Calculations with PBE+D3 in CP2K were made for one candidate after another, to find among 12 crystals of four elements one with a minimum direct gap of 1.06 eV within 0.07 eV.

The following table gives the formation energy of the candidates, as found in earlier calculations.

```
candidate          formation energy (eV/atom)
LiGaH4O4 (P2/m)                       -1.3882
Al2GaAs2P (I-4m2)                     -0.5019
AlGaIn2S6 (R3)                        -0.8039
AlIn2AsP2 (P3m1)                      -0.3428
AlGaIn2O6 (R3)                        -1.9714
Ba2HgB2O6 (R-3m)                      -2.2678
AlGa2InSe6 (Cm)                       -0.5405
AlBSbAs (R3m)                          0.0312
Al4SbAsP2 (Pmm2)                      -0.4564
ZnCdSn2O6 (R3)                        -1.3987
AlGaInAs3 (Cm)                        -0.3610
Al2InP2N (I-4m2)                      -0.4976
```

Since earlier results for crystals of four elements had mostly paired a higher formation energy with a smaller minimum direct gap, this relation was used to pick the next candidate. The first candidate, Al4SbAsP2, gave a minimum direct gap of 0.74 eV. This was too low, so a crystal with a lower formation energy came next: AlGaIn2S6, with -0.8039 eV/atom. It gave 1.02 eV. The result matched the target of 1.06 eV within the tolerance, so this crystal was the one sought.